For In5Cu3 (Pm), the biaxial strain in the (001) plane is sought that gives a density of 8.08 g/cm³ to within 0.01 g/cm³. Each setting is evaluated with PBEsol in VASP. Calculations are available only at -1.5, -1, -0.5 and 0 %, so the question can be answered only for these settings.

A first calculation is made at 0 % and gives 8.04 g/cm³.

It is known that stretching a crystal usually lowers its density. With the current value too low, the search therefore continues at -0.5 %, where the result is 8.08 g/cm³. With this value inside the tolerance, no further runs are needed.